To locate the biaxial strain in the (0001) plane that brings the maximum atomic spin moment of MnCoO3 (R-3) to 2.762 μB (tolerance 0.004 μB), we carried out a series of PBEsol calculations with VASP. Calculations are available only at the following settings: -1.6, -0.8, 0, +0.8 and +1.6 %.

The first run, at 0 %, gives 2.746 μB.
The value falls short of the target. To establish the direction of change, a second calculation was performed at +0.8 %, yielding 2.764 μB.
This agrees with the target of 2.762 μB within the tolerance, and the search ends after two runs.
Interpolation between the calculated points places the exact value of 2.762 μB near +0.711 %.